The question here is at which thickness of a film with (11-20) faces the minimum direct gap of Zn3HgS4 (P3m1) reaches 2.3 eV, within 0.1 eV. Calculations with r2SCAN in the unnamed code are used to answer it. Calculations are available only at the following settings: 3.9, 5.8, 7.7 and 9.6 Å.

At 9.6 Å, the first run gives 2.0 eV. The opening run was placed at the edge of the range of settings. Its result fell short of the target, which leaves only the settings on one side to explore. Moving to 5.8 Å gives 2.5 eV. Since the results at 5.8 Å and 9.6 Å bracket the target, the next run is at 7.7 Å, in between, and it yields 2.3 eV. This is close enough to 2.3 eV to end the search, which took three runs in total.